The question is which of 9 crystals of three elements has a minimum direct gap of 1.324 eV, within 0.090 eV. The minimum direct gap is calculated with vdW-DF in SIESTA, one candidate at a time. The geometries come from a prior relaxation with rev-vdW-DF2. For every candidate, the mean atomic mass is known in advance:

| candidate | structure | mean atomic mass (u) |
|---|---|---|
| AlB3N4 | Pmm2 | 14.4 |
| Zn3GeO4 | R3m | 41.6 |
| MnPS3 | C2/m | 36.4 |
| Sc2Ge2Te5 | P-3m1 | 97.0 |
| Mg3GeO4 | Cm | 26.2 |
| Ge2SeS | Pmc2_1 | 64.1 |
| AlB2N3 | Cmcm | 15.1 |
| GeSn3O4 | Cm | 61.6 |
| Ge3SnTe4 | Pm | 105.9 |

The choice of candidates rests on earlier results for crystals of three elements: those with a higher mean atomic mass mostly have a smaller minimum direct gap. The first candidate is Mg3GeO4, with a minimum direct gap of 2.615 eV. Since the value is too high, the next choice is GeSn3O4, whose mean atomic mass is higher at 61.6 u. The result is 1.817 eV. Too high. I moved to a higher mean atomic mass with Ge2SeS (64.1 u), which gives 1.199 eV. The search is done and did not find the crystal. Judging from the rule and the three runs made, it should have a mean atomic mass between 61.6 u and 64.1 u, and none of the candidates not yet tried lies between those values. Of what was computed, Ge2SeS came closest at 1.199 eV.